The share of In replaced by Al giving Sc3InN4 (R-3m) a band gap of 0.46 eV (within 0.02 eV) is sought. Each run uses PBE in SIESTA 5.4.2. Before the runs, all structures had been relaxed with PBEsol. Runs are available only at 0, 33.3, 66.7 and 100 %.

Initial setting 33.3 %, result 0.63 eV. Too high. One run does not show the direction, so a second run at 0 %: 0.65 eV. Further from the target after the last step. Other side, at 66.7 %, gives 0.46 eV. This is within the tolerance around the target of 0.46 eV, so the search ends here after three runs.

The runs so far are listed below in chronological order.

| share replaced (%) | band gap (eV) |
|---|---|
| 33.3 | 0.63 |
| 0 | 0.65 |
| 66.7 | 0.46 |